Our goal is a density of 2.934 g/cm³ for K2NaAlF6 (Fm-3m), within 0.005 g/cm³, and the setting we can change is the biaxial strain in the (111) plane. We find it by running MACE-MPA-0+D3(BJ) calculations in MACE 0.3.16. The settings available to us are limited to -0.75, 0, +0.75 and +1.5 %, so the search has to stay within these values.

The search starts at 0 %, where the result is 2.962 g/cm³. Let us use what we know from physics. The current value is too high, and stretching a crystal usually lowers its density. That points us toward +1.5 %, and the calculation gives 2.900 g/cm³. If we draw a straight line through the last two results, it meets the target at roughly +0.68 %. We take the closest available setting, +0.75 %, and get 2.931 g/cm³. Because this is within the tolerance, the search is finished after three runs.